Calculations with HSE06 in VASP are used to find out which biaxial strain in the (010) plane brings the band gap of Ga2B3N5 (Cm) to 4.25 eV, to within 0.02 eV. It should be kept in mind that runs are possible only at -1.5, -0.75, 0, +0.75 and +1.5 %.

The search starts at -0.75 %, where the result is 4.34 eV. This is higher than the target. To see which direction helps, a second run is made at +0.75 %, with a result of 4.15 eV. The last two results suggest, using a straight line, that the target lies at about -0.04 %. The run at 0 %, the nearest available setting, gives 4.24 eV. This meets the target of 4.25 eV within the tolerance, and the search ends.